A search of crystals of space group P1 for a chosen mean nearest-neighbour distance

The aim is to identify, among 10 crystals of space group P1, a crystal with a mean nearest-neighbour distance of 2.14 Å within 0.03 Å, calculating the mean nearest-neighbour distance of one candidate after another with r2SCAN in the unnamed plane-wave code. The mean atomic mass of every candidate is already known and is listed below.

```
candidate	mean atomic mass (u)
Li2ZnGeTe2Se2	70.6
GaAg2BSeS3	58.9
Ga6In6Sb9AsP2	97.5
Mg2Cd2HgTe2Se3	96.6
Cs3KTl4O4	109.9
BeCu2GeTeSe3	71.7
Al2Ga2SiGeO10	28.4
Ti5V3O16	27.0
Ga2CuAgTe3Se	96.6
YSc2Al2InN6	36.0
```

For crystals of space group P1, earlier calculations indicate that where the mean atomic mass is higher, the mean nearest-neighbour distance is mostly larger as well. This trend steers the search. The calculation for Mg2Cd2HgTe2Se3, the first candidate, yields a mean nearest-neighbour distance of 2.65 Å. As the result is too high, the search moves to a lower mean atomic mass and takes GaAg2BSeS3 (58.9 u), which comes out at 2.15 Å. The result lies within the allowed deviation from the target, and this crystal ends the search.